**Finding the right strain along [001] under uniaxial stress for a target density of TiAlIrRu (P4mm)**

Using PBE in VASP, we search for the strain along [001] under uniaxial stress that gives TiAlIrRu (P4mm) a density of 10.671 g/cm³, within a tolerance of 0.010 g/cm³. Calculations can be done at -1.5, 0, +1.5 and +3 % and at no other settings.

Our first calculation is at -1.5 %, and it gives 10.813 g/cm³.

We are too high at the moment. Recall that stretching a crystal usually lowers its density. Following that, we try +1.5 % next, which gives 10.668 g/cm³.

This is within the tolerance, and no further runs are needed.